For LaIn2SbO6 (P-3m1), the pressure is sought at which a mean nearest-neighbour distance of 2.157 Å is obtained, with a tolerance of 0.003 Å. All runs were carried out with PET-OMAD-S in UPET 0.3.1. Only the settings 0, 1.5, 3 and 6 GPa could be sampled in the runs.

The initial run is performed at 0 GPa and gives 2.178 Å.

Because pressure usually brings the atoms closer together, and the current value is too high, the search was moved to 3 GPa. There, 2.163 Å was obtained.

The change moved the result towards the target without reaching it, so the setting is advanced further to 6 GPa. This gives 2.146 Å.

The results for 3 GPa and 6 GPa, two adjacent settings, lie on either side of 2.157 Å, and both lie outside the tolerance. 3 GPa gives the closest value, 2.163 Å. A linear estimate between the two results places the target at about 4.1 GPa.